### The elastic constant C11 across crystals of space group R3: a search for a set value

Which of 9 crystals of space group R3 has an elastic constant C11 of 32.53 GPa, within 3.00 GPa, is determined by calculating the elastic constant C11 of one candidate at a time with PBE+D3(BJ) in VASP 6.6.1. Earlier calculations give the following values of volume per atom for the candidates.

| candidate | volume per atom (Å³) |
|---|---|
| BiSbI6 | 41.257 |
| Sn3Se4S2 | 24.565 |
| CdSnBr6 | 31.288 |
| BiSbBr6 | 34.451 |
| Hf3SeS5 | 22.025 |
| CdGeBr6 | 29.552 |
| Mg2SiSe6S | 23.135 |
| HfCdBr6 | 31.087 |
| SnPbBr6 | 34.103 |

Earlier results for crystals of space group R3 show that those with a larger volume per atom mostly have a lower elastic constant C11. This guides the choice of candidates. The search begins with Hf3SeS5, which gives 140.87 GPa. With the value too high, the next choice is BiSbBr6, whose volume per atom of 34.451 Å³ is larger. The calculation gives 23.54 GPa. From the last two results, a linear estimate locates the target at a volume per atom of about 33.499 Å³. SnPbBr6, at 34.103 Å³, is the closest candidate left and gives 21.54 GPa. Contrary to expectation from the volume per atom, the result for SnPbBr6 is further from the target. The search proceeds with the remaining candidates. Since the value falls short of the target, the search moves to a smaller volume per atom and takes CdSnBr6 (31.288 Å³). Its result is 30.82 GPa. With this result the target of 32.53 GPa is met within the tolerance, and the search among the crystals ends here.